The question is this. At which share of P replaced by As does the density of AlP (zinc blende) reach 2.7 g/cm³, within 0.1 g/cm³? We answer it with calculations using GFN1-xTB in tblite 0.8.0. Runs can only be made at 0, 25, 50 and 75 %.

The first run, at 0 %, gives 2.2 g/cm³. The opening run, at one extreme of the settings, fell short of the target. Because of this, only settings on one side are left. We try 50 % next and obtain 3.1 g/cm³. The last two runs define a straight line. It meets the target at about 28 %, so we take the nearest setting, 25 %. The result is 2.7 g/cm³. The result lies within the tolerance, so no further runs are needed.